Selecting one of the films with (100) faces by its ionisation energy

Which of 15 films with (100) faces has an ionisation energy of 6.114 eV, within 0.200 eV? The ionisation energy is calculated for one candidate at a time with LDA in CP2K.

The table below summarises the band gap for each candidate, taken from earlier calculations.

<table>
<tr><th>candidate</th><th>crystal structure</th><th>film</th><th>band gap (eV)</th></tr>
<tr><td>Si3Sn(100)</td><td>Pmma</td><td>4.0 Å, H-capped</td><td>1.420</td></tr>
<tr><td>SiGe(100)</td><td>Iba2</td><td>10.2 Å, H-capped</td><td>0.215</td></tr>
<tr><td>SiGe5(100)</td><td>I-4m2</td><td>8.0 Å, H-capped</td><td>1.184</td></tr>
<tr><td>Al2InSbAs2(100)</td><td>Imm2</td><td>4.2 Å</td><td>1.469</td></tr>
<tr><td>GaInSeS(100)</td><td>Pmn2_1</td><td>5.8 Å</td><td>0.598</td></tr>
<tr><td>BiPO4(100)</td><td>Cmcm</td><td>10.5 Å</td><td>2.987</td></tr>
<tr><td>Sc2GeTe3Se(100)</td><td>Imm2</td><td>8.6 Å</td><td>0.315</td></tr>
<tr><td>MgZnGe3O8(100)</td><td>–</td><td>10 Å, Zn at the surface</td><td>3.196</td></tr>
<tr><td>RbPC2N2(100)</td><td>–</td><td>9 Å, P at the surface</td><td>2.880</td></tr>
<tr><td>Sc2GeTe2Se2(100)</td><td>Imm2</td><td>5.6 Å</td><td>0.474</td></tr>
<tr><td>SiGeO4(100)</td><td>P-42_1m</td><td>4.3 Å</td><td>3.380</td></tr>
<tr><td>ZrO2(100)</td><td>P4_2/nmc</td><td>10.8 Å</td><td>3.358</td></tr>
<tr><td>TiSiO4(100)</td><td>Cmmm</td><td>6.2 Å</td><td>3.197</td></tr>
<tr><td>GaAlP2(100)</td><td>P-4m2</td><td>9.6 Å</td><td>0.830</td></tr>
<tr><td>Zn5TeS4(100)</td><td>I-4m2</td><td>5.8 Å</td><td>1.202</td></tr>
</table>

In earlier results for films with (100) faces, those with a larger band gap mostly also had a higher ionisation energy. This trend is used to decide which candidate to try next.

The first candidate is SiGeO4(100), with an ionisation energy of 9.034 eV. The value is too high. We move to a smaller band gap and take GaAlP2(100) (0.830 eV), which gives 5.609 eV. Assuming a linear relation through the last two results, the target corresponds to a band gap of about 1.206 eV. The remaining candidate closest to this is Zn5TeS4(100), with a band gap of 1.202 eV, and it yields 5.075 eV. This runs against the rule of thumb: the result for Zn5TeS4(100) lies further from the target. The band gap is therefore not the only thing that matters, and the search proceeds. Because the last result falls short of the target, Al2InSbAs2(100) is taken next for its larger band gap of 1.469 eV. Its result is 5.268 eV. Joining the last two results by a straight line gives a band gap of roughly 2.639 eV for the target. The nearest candidate left is RbPC2N2(100) (2.880 eV), and it gives 5.264 eV. The result for RbPC2N2(100) moved away from the target, against the rule of thumb, so the band gap is not all that counts. The search continues. Since the value is too low, the next crystal should have a larger band gap. The choice is ZrO2(100), at 3.358 eV, and it yields 6.066 eV. The deviation is within the tolerance. The crystal sought has therefore been found after six runs.